The target is an effective hole mass of 0.808 mₑ with a tolerance of 0.040 mₑ, among 11 crystals that contain tin. Calculations use LDA in SIESTA 5.4.2, one candidate at a time. The calculations start from structures that had already been relaxed with rev-vdW-DF2. Known minimum direct gaps from earlier calculations, one per candidate:

\begin{tabular}{lrr}
\hline
candidate & structure & minimum direct gap (eV) \\
\hline
Ge3SnSe4 & Pm & 0.8 \\
SiSn2S4 & P2\_1/c & 1.8 \\
CdSnO2 & P4/nmm & 1.3 \\
CdSn3O4 & P4mm & 1.2 \\
GeSnO2 & Cmc2\_1 & 2.0 \\
ZrSnF6 & P2/c & 4.0 \\
GeSnO2 & P4mm & 1.9 \\
Ge2Sn2Se3S & Pm & 0.8 \\
Ge3SnTeSe3 & Pm & 0.6 \\
ZnSnO2 & P4mm & 1.9 \\
GeSnPI & Pmn2\_1 & 1.0 \\
\hline
\end{tabular}

Earlier results for crystals that contain tin show that those with a larger minimum direct gap mostly have a larger effective hole mass. This guides the choice.

We begin with ZrSnF6. Its effective hole mass comes out as 1.270 mₑ.

The value is too high. Moving to a smaller minimum direct gap, we take GeSnO2 (Cmc2_1), whose minimum direct gap is 2.0 eV, and obtain 0.980 mₑ.

The last result is above the target, so SiSn2S4 follows, whose minimum direct gap of 1.8 eV is smaller. It yields 1.319 mₑ.

The rule of thumb fails for SiSn2S4, whose result is further from the target. Since the minimum direct gap does not tell the whole story, the search continues. To bring the value down, the next choice has a smaller minimum direct gap: Ge2Sn2Se3S, with 0.8 eV, giving 0.259 mₑ.

The last two results, joined by a straight line, point to a minimum direct gap of roughly 1.3 eV. Among those left, CdSnO2 is closest at 1.3 eV, and its result is 0.797 mₑ.

This crystal is the one that was looked for, so the search ends after five runs.